For GaCuSeS (Cc), the biaxial strain in the (001) plane is sought at which the minimum direct gap comes to 0.706 eV, with a tolerance of 0.005 eV. Each run uses r2SCAN+rVV10 as implemented in VASP 6.6.1. Structural relaxation preceded the calculations and was carried out with PBE. The available runs are restricted to the settings -0.75, 0, +0.75 and +1.5 %.

At +0.75 %, the first run yields 0.643 eV.

The value is too low, but one run alone does not indicate the direction of change, so a second run follows at -0.75 %, giving 0.707 eV. The value is within the tolerance of the target, so the search stops here, after two runs in total.